Here the task is to tune the biaxial strain in the (001) plane until the volume per atom of TiTaSi4 (Amm2) is 14.410 Å³, within 0.020 Å³. The runs are done with PBEsol in GPAW 26.7.0. The available runs cover -0.75, 0, +0.75 and +1.5 %, and no other settings.

Starting at +1.5 %, we obtain 14.530 Å³. At this point the result is too high, and stretching a crystal usually gives it more volume. The search therefore continues with +0.75 %, which yields 14.418 Å³. The result is within the tolerance, and the search is finished after two runs.